This search aims to identify, among 12 crystals that contain germanium, one whose formation energy equals -1.381 eV/atom within 0.100 eV/atom. The formation energy of each candidate is computed individually with PBEsol in Quantum ESPRESSO 7.5.

For each candidate, the volume per atom has already been calculated. The values are as follows.

\begin{tabular}{lr}
\hline
candidate & volume per atom (Å³) \\
\hline
TaIrGe (half-Heusler) & 17.63 \\
Si2GeSnO8 (P1) & 15.36 \\
MgGeSe3 (R-3) & 22.16 \\
ZrHf2GeO8 (Pmm2) & 10.75 \\
Si2GeSnO8 (Cmmm) & 9.28 \\
PdIrGe2 (Pmc2\_1) & 15.58 \\
MgGeP2 (P3m1) & 22.36 \\
ScVSi2Ge2 (Amm2) & 15.25 \\
Si6GeSnO16 (C2) & 15.20 \\
MgIn2GeO6 (P4/mmm) & 10.80 \\
Ti2SiGe (C2/m) & 14.88 \\
SiGe2C (P-4m2) & 16.27 \\
\hline
\end{tabular}

Earlier results show a trend for crystals that contain germanium: those with a larger volume per atom mostly have a higher formation energy. Candidates are chosen with this in mind.

1. The first candidate is MgGeP2, with a calculated formation energy of -0.143 eV/atom.
2. The result lies above the target. Moving to a smaller volume per atom, the next candidate is TaIrGe (17.63 Å³), which gives -0.590 eV/atom.
3. Because the result lies above the target, the choice falls on a crystal with a smaller volume per atom, namely Ti2SiGe (14.88 Å³). The calculated value is -0.584 eV/atom.
4. With Ti2SiGe, the search moved away from the target rather than toward it, in contradiction to the rule of thumb. Evidently more than the volume per atom is involved. The search is carried on from here. Since the value exceeds the target, the next candidate should have a smaller volume per atom. The calculation for MgIn2GeO6, whose volume per atom is 10.80 Å³, gives -1.329 eV/atom.

This satisfies the tolerance, so the crystal is the one sought. The search required four runs in total.